# Finding the biaxial strain in the (0001) plane that gives BiSbTe2 (P3m1) a desired density

At which biaxial strain in the (0001) plane does the density of BiSbTe2 (P3m1) come to 7.39 g/cm³, within a tolerance of 0.01 g/cm³? To answer this, a series of SevenNet-l3i5+D3(BJ) calculations was run in SevenNet 0.13.0. Calculations are available only at -1.2, 0, +1.2 and +2.4 %, so the answer can be given only in terms of these settings.

A first calculation at 0 % gives a value of 7.48 g/cm³. The value obtained so far is too high, and since stretching a crystal usually lowers its density, the next run was placed at +1.2 %, which gave 7.42 g/cm³. The change went the right way without going far enough, so a run further along, at +2.4 %, follows. It gives 7.37 g/cm³. At this point the search stops without success. The results for +1.2 % and +2.4 % enclose the target of 7.39 g/cm³, yet these neighbouring settings both miss the tolerance. Of the two, +2.4 % comes closest with 7.37 g/cm³, and a linear estimate between them puts the target at approximately +1.9 %.